The question is at which biaxial strain in the (001) plane the band gap of KLaTi2O6 (P4/mmm) reaches 1.86 eV, within 0.01 eV. Calculations with PBE in VASP answer it. Calculations can be performed at -2.4, -1.6, -0.8 and 0 % and at no other setting.

The first setting is 0 %. It yields 1.80 eV. Run 1 used the outermost setting. The value was below the target. Settings past this end do not exist. The search therefore continues inward with -1.6 %. This run gives 1.91 eV. The last two results define a straight line. It meets the target near -0.87 %. The next run is at -0.8 %, the nearest available setting, and gives 1.86 eV. This lies within the tolerance. The search ends after three runs.